# Tuning the minimum direct gap of Na2GeO3 (Cmc2_1) by biaxial strain in the (001) plane

Aim: find the biaxial strain in the (001) plane at which Na2GeO3 (Cmc2_1) has a minimum direct gap of 3.434 eV, within 0.010 eV. The runs use vdW-DF-cx in VASP. These runs used structures relaxed previously with r2SCAN. Runs can only be done at -3, -1.5, 0, +1.5 and +3 %. Nothing in between is available.

Starting at 0 %, the result is 3.531 eV.

Too high so far. A second run at -1.5 % is needed to see which way to move. Result: 3.588 eV.

The last two runs, joined by a straight line, point to roughly +2.6 %. Running at +3 %, the nearest available, gives 3.392 eV.

Drawing a straight line through the last two points puts the target near +2.0 %. We run the nearest available setting, +1.5 %, and get 3.463 eV.

Search ends without a match. The target of 3.434 eV falls between the results for +1.5 % and +3 %, adjacent settings, and both miss by more than the tolerance. Best available: +1.5 %, giving 3.463 eV. Linear interpolation puts the target at roughly +2.1 %.